## Tuning the density of ZnHgSeS (P3m1) by biaxial strain in the (10-10) plane

The aim was to find the biaxial strain in the (10-10) plane at which ZnHgSeS (P3m1) attained a density of 6.73 g/cm³ within 0.01 g/cm³. Calculations were performed with vdW-DF-C09 in SIESTA. Only the settings -4.5, -3, -1.5 and 0 % were available for the calculations.

A first calculation was performed at 0 % and yielded 6.56 g/cm³.

Because stretching a crystal usually lowers its density and the last result was too low, the search proceeded to -3 %. This run gave 6.73 g/cm³. The target of 6.73 g/cm³ was thus met within the tolerance, and no further runs were made.